The search covers 11 crystals of space group P-6m2. Its aim is a maximum zone-centre phonon frequency without LO shift of 235 cm⁻¹, within 20 cm⁻¹. Each step is one calculation with MACE-MPA-0 in MACE 0.3.16. Already known for all candidates is the mean atomic mass. It appears in the table.

```
candidate    mean atomic mass (u)
Ti2Pb2P3Cl3                    71
Mn2PCl                         44
La2ZrS2N2                      66
VCo2MoP4                       49
Y2MnCrO6                       38
KYMo2O6                        42
Zn3Pt                          98
LuZrHf2                       156
ScAlBi2O6                      59
Na6CO                          21
CoRu7                          96
```

The choice of candidate follows a rule for crystals of space group P-6m2. In earlier results, a higher mean atomic mass mostly came with a lower maximum zone-centre phonon frequency without LO shift. First, Mn2PCl is calculated. It gives 318 cm⁻¹. The target is lower. Hence ScAlBi2O6 is tried, whose mean atomic mass is higher at 59 u. Its value is 697 cm⁻¹. The calculation for ScAlBi2O6 did not bring the target closer. Clearly the mean atomic mass does not decide alone. The search continues. With the result above the target, LuZrHf2 is chosen for its higher mean atomic mass of 156 u. It gives 101 cm⁻¹. The result falls short. Next comes Zn3Pt, with a lower mean atomic mass of 98 u. The calculation gives 178 cm⁻¹. This is below the target. The next candidate should have a lower mean atomic mass. The choice is CoRu7 (96 u), which gives 247 cm⁻¹. This crystal is the one that was looked for.